This search covered 8 crystals that contain tin and sought a minimum direct gap of 0.62 eV, within 0.03 eV. Each candidate was calculated individually with r2SCAN+rVV10 using VASP. Prior to these calculations, the structures were relaxed with PBE+D3(BJ). The mean atomic mass, already known for every candidate, is listed in the following table.

| candidate | structure | mean atomic mass (u) |
|---|---|---|
| GeSn3Se8 | P-3m1 | 88 |
| Sn5Se2S8 | P-3m1 | 67 |
| SnCl4 | P2/c | 52 |
| Sn2Se3S | C2/m | 84 |
| ZrSn4Se2S8 | P3m1 | 65 |
| ZrSnSe3S | Cm | 80 |
| SnPbAsP | R3m | 108 |
| SnSO | P-4m2 | 56 |

For crystals that contain tin, earlier results indicated that the minimum direct gap was mostly smaller when the mean atomic mass was higher. The choice of candidates followed this trend.

1. The calculation for SnSO, the first candidate, yielded 1.13 eV.
2. Since the value exceeded the target, the next candidate was chosen with a higher mean atomic mass. The calculation for Sn5Se2S8 (67 u) yielded 1.49 eV.
3. Contrary to the guiding tendency, the result for Sn5Se2S8 moved away from the target. Factors other than the mean atomic mass evidently played a role, and the search continued. To lower the result, we selected GeSn3Se8, whose mean atomic mass of 88 u was higher, and obtained 0.61 eV.

The search among crystals ended here, as this candidate matched the target within the tolerance.